This study searches 12 crystals that contain indium for a minimum optical phonon frequency of 20.49 cm⁻¹ within 4.00 cm⁻¹. Each candidate is evaluated in turn with PET-OMat-S+D3(BJ) as implemented in UPET 0.3.1.

The mean nearest-neighbour distance of each candidate, known from earlier calculations, is listed below.

| candidate | mean nearest-neighbour distance (Å) |
|---|---|
| Ga2In2Sb3As (Cm) | 2.61 |
| GaInTe2 (P6_3mc) | 2.70 |
| InBSbP (R3m) | 2.18 |
| Sc2AlInN4 (R-3m) | 2.19 |
| Al2InP2N (Imm2) | 2.10 |
| Sc4InN5 (I4/mmm) | 2.22 |
| GaInN2 (P3m1) | 2.00 |
| In6Te3Se2S (Cm) | 2.72 |
| Ga2In2Sb2AsP (Pm) | 2.51 |
| InBSbP (P3m1) | 2.19 |
| GaInP2 (R3m) | 2.41 |
| GaInSeS (Cm) | 2.45 |

The choice of candidates is guided by the observation, from earlier results for crystals that contain indium, that a larger mean nearest-neighbour distance tends to coincide with a lower minimum optical phonon frequency.

The search starts with InBSbP (R3m), yielding 69.13 cm⁻¹. As this exceeds the target, a crystal with a larger mean nearest-neighbour distance is chosen next: Ga2In2Sb2AsP, with 2.51 Å, which gives 18.32 cm⁻¹. Agreement with 20.49 cm⁻¹ is achieved within the tolerance, identifying this crystal as the one sought.